Which of 12 sheets that contain tellurium has a minimum direct gap of 1.020 eV, within 0.040 eV? The minimum direct gap is calculated with rev-vdW-DF2 in VASP, one candidate at a time. Previous calculations provide the mean nearest-neighbour distance of each candidate. They are listed in the table below.

| candidate | form | mean nearest-neighbour distance (Å) |
|---|---|---|
| BiSbTe3 | 3 layers | 3.08 |
| WMoTe3S | single layer | 2.57 |
| BiSb3Te3Se3 | single layer | 2.91 |
| Bi2Te2Se | parallel, Te over Bi | 3.04 |
| CdMoTeO6 | single layer | 1.88 |
| W2TeSe3 | single layer | 2.57 |
| Ga2TeSe | turned 180°, Se over Te | 2.52 |
| SnBiSbTe4 | parallel, Te over Bi | 3.09 |
| Al8Te2Se3S3 | single layer | 2.44 |
| SnSb2Te2S2 | 2 layers | 2.89 |
| WMoTe4 | 2 layers | 2.73 |
| Bi2Sb2Te5S | single layer | 2.99 |

To choose among the candidates, we use what earlier results for sheets that contain tellurium show: a larger mean nearest-neighbour distance mostly comes with a smaller minimum direct gap. The search starts with Al8Te2Se3S3, which gives 1.371 eV. The value is too high. A larger mean nearest-neighbour distance should help, so W2TeSe3 (2.57 Å) is next. Its result is 1.448 eV. With W2TeSe3 the value moved away from the target. The mean nearest-neighbour distance is a useful guide but not a complete one, so we continue. Since the result lies above the target, we turn to a crystal with a larger mean nearest-neighbour distance. This is SnSb2Te2S2, at 2.89 Å, and it gives 0.193 eV. A linear estimate through the last two results gives a mean nearest-neighbour distance of about 2.68 Å. Next is WMoTe4, with 2.73 Å, the closest among the remaining candidates. The result is 1.022 eV. That is within the tolerance of the target, and this crystal is the one we wanted.